Using SevenNet-0 in SevenNet 0.13.0, we look for the biaxial strain in the (001) plane at which the mean nearest-neighbour distance of CrWSi2Ge2 (Amm2) equals 2.5619 Å to within 0.0020 Å. Keep in mind that calculations are available only at 0, +1, +2 and +3 %, so the answer has to be one of these settings.

The first run, at 0 %, gives 2.5807 Å. Result of the first run, at an extreme setting: too high. Settings on one side are therefore excluded, and +1 % is run next. It gives 2.5706 Å. A linear estimate from the last two points puts the target near +1.9 %. We take the closest setting, +2 %, and obtain 2.5614 Å. The result lies within the tolerance, and we are done.